### Search over biaxial strain in its plane for the band gap of BiTeI (single layer)

Calculations with PBEsol in VASP 6.6.1 determine the biaxial strain in its plane at which the band gap of BiTeI (single layer) comes to 1.59 eV, within 0.01 eV. The available settings are limited to -1, 0, +1 and +2 %.

At 0 %, the first result is 1.52 eV. With the result too low and only one run so far, a second is made at -1 %: 1.59 eV. The target of 1.59 eV is met within the tolerance, and the search is complete.